Finding the strain along [1-100] under uniaxial stress that gives Al2Tl2Se3S (P3m1) the wanted mean nearest-neighbour distance

The question here is what strain along [1-100] under uniaxial stress brings the mean nearest-neighbour distance of Al2Tl2Se3S (P3m1) to 2.545 Å, to within 0.001 Å. Calculations with PBE+D3(BJ) in GPAW 26.7.0 answer it. Calculations were possible at -2.4, -1.6, -0.8 and 0 %, and at no other settings.

Starting at 0 % gives 2.555 Å. The value so far is too high. Since stretching a crystal usually moves its atoms apart, the next run goes to -1.6 %, which gives 2.545 Å. Good enough. The search ends here, after two runs in total.